We now ask which of 16 crystals of two elements has a static permittivity of 13.80, within 0.40, calculating the static permittivity for one candidate at a time with r2SCAN+D3(BJ)-ATM in the unnamed plane-wave code.

The table below gives the band gap of every candidate, taken from earlier calculations.

```
candidate            band gap (eV)
Li2O (antifluorite)          5.806
AlP (wurtzite)               2.292
BaO2 (I4/mmm)                2.704
CdCl2 (R-3m)                 4.172
BAs (zinc blende)            1.367
HfS2 (P2_1/c)                1.203
HgO (P3_221)                 1.675
SnO2 (I-42d)                 2.911
SiO2 (P3_221)                6.664
LiF (rock salt)             10.474
Y2O3 (R-3c)                  5.057
GeS2 (P4_2/nmc)              1.541
MgTe (wurtzite)              3.235
MgS (rock salt)              3.497
SnO2 (Pbcn)                  2.133
NaCl (rock salt)             6.064
```

Our choice is guided by earlier results for crystals of two elements, in which a larger band gap mostly went along with a lower static permittivity.

1. We start with CdCl2, whose static permittivity comes out as 6.38.
2. To raise the result, a candidate with a smaller band gap is selected: HfS2 (1.203 eV), giving 20.06.
3. A straight line through the last two results puts the target at a band gap of about 2.562 eV. Of the crystals left, BaO2 comes nearest, with 2.704 eV, and it gives 13.56.

With this result inside the tolerance, we have found the crystal we were looking for.